## Tuning the volume per atom of Al5As4P (I-4) through the biaxial strain in the (001) plane

The aim of this part of the work was to locate the biaxial strain in the (001) plane for which the volume per atom of Al5As4P (I-4) equals 21.54 Å³ within a tolerance of 0.05 Å³. The calculations were carried out with PET-OMat-S+D3(BJ) in UPET. Since runs are possible only at -4.5, -3, -1.5 and 0 %, the answer is restricted to these values.

Starting at 0 %, we obtain 22.23 Å³.

It is known that stretching a crystal usually gives it more volume. As the current result was too high, this pointed to -3 % as the next setting, and the run there gave 21.54 Å³. This is close enough to the target of 21.54 Å³ to fall within the tolerance, which ended the search.